Our aim is to tune the biaxial strain in the (001) plane until the minimum direct gap of WO3 (ReO3 type) equals 1.46 eV within 0.01 eV, with every step computed using PBEsol in Elk 10.4.9. Before these calculations, the crystal structures had been relaxed with a different method, namely r2SCAN. The settings available for the runs are limited to 0, +0.8, +1.6 and +2.4 %.

Starting at 0 %, we obtain 1.61 eV. The first run already used a setting at one end of the available range, and its value came out too high. Only settings on one side of it are therefore left to try, so the search moves on to +1.6 %, which gives 1.52 eV. The linear estimate based on the two most recent runs is about +2.67 %. Since +2.4 % is the nearest setting available, we calculate there and find 1.46 eV. This meets the target of 1.46 eV within the tolerance, and so the search is finished.